Pressure required for a target minimum direct gap in W2Mo2Se5S3 (P3m1)

A target minimum direct gap of 1.468 eV, with a tolerance of 0.010 eV, is set for W2Mo2Se5S3 (P3m1). The required pressure is located by calculations with PBE+D3(BJ) in VASP. Only the settings 0, 2, 4, 6 and 8 GPa are available for runs.

A value of 1.302 eV results from the initial run at 2 GPa. This is too low, and one run does not show which way to go, so a second run is made at 6 GPa. It gives 1.411 eV.

By linear estimate, the target should be reached at about 8.1 GPa. The next run is therefore made at 8 GPa, which gives 1.462 eV. The target of 1.468 eV is thereby met within the tolerance. No further runs are needed.